Task: set the biaxial strain in the (001) plane so that the volume per atom of Ba2SrTi3O9 (Cmmm) is 12.492 Å³, within 0.050 Å³. Method: PBEsol. Program: Quantum ESPRESSO 7.5. The choice of setting is limited to -3, -1.5, 0, +1.5 and +3 %.

First run at +1.5 %. Result: 12.580 Å³. The value is too high. We know that stretching a crystal usually gives it more volume. So we move to -1.5 %. The result is 12.091 Å³. The target lies between the results at -1.5 % and +1.5 %. The next run is at 0 %, between them. It gives 12.329 Å³. The search ends without a match. The target 12.492 Å³ lies between the results for 0 % and +1.5 %. These are neighbouring settings. Both results miss the tolerance. Setting +1.5 % comes closest, at 12.580 Å³. Linear interpolation gives about +1.0 %.

The table lists all runs in the order in which they were made.

```
strain (%)	volume per atom (Å³)
1.5	12.580
-1.5	12.091
0	12.329
```